The target is a density of 5.982 g/cm³ for GaCuO2 (R3m), with an accepted deviation of 0.010 g/cm³. The required pressure is found from a series of WC calculations in SIESTA. Runs are possible at the following settings only: 0, 1.5, 3 and 6 GPa.

The search is started at 1.5 GPa, where 5.790 g/cm³ is found. Because pressure raises the density and the current value is too low, 3 GPa is chosen for the next run. It yields 5.857 g/cm³.

The last two runs are joined by a straight line, which meets the target at roughly 5.8 GPa. A run at 6 GPa, the nearest available setting, yields 5.984 g/cm³. With this result inside the tolerance, the search is complete after three runs.